## The band gap of Bi2Sb2Te3S3 (Cm) as a function of biaxial strain in the (010) plane

The aim of this series is to determine at which biaxial strain in the (010) plane the band gap of Bi2Sb2Te3S3 (Cm) reaches 0.31 eV, within 0.01 eV. Calculations with PBE+D3(BJ) in VASP are used to answer this. Runs are possible at -2, -1, 0, +1 and +2 % and at no other settings.

The initial run was made at 0 % and produced 0.48 eV. This value is too high, and a single run does not show in which direction to proceed. A second run was therefore made at +2 %, giving 0.58 eV. The last step went in the wrong direction, so the next run was made on the other side, at −2 %. It gave 0.31 eV. The tolerance is met, and the search is accordingly closed.